Finding the strain along [110] under uniaxial stress that gives BaTiO3 (cubic perovskite) a wanted minimum direct gap

We want the minimum direct gap of BaTiO3 (cubic perovskite) to be 1.83 eV, within 0.01 eV, and vary the strain along [110] under uniaxial stress to get there. The calculations use RPBE in Elk. Before these calculations, the structures had been relaxed with PBE. Only the following settings can be run: -2.4, -1.6, -0.8 and 0 %.

The first run, at 0 %, gives 1.92 eV. Next run: -1.6 %, which gives 1.83 eV. It was chosen because the first run used a setting at one end of the range and gave too high a value, so all remaining candidates lie on one side. This meets the target: at -1.6 % the value is 1.83 eV. The search took two runs.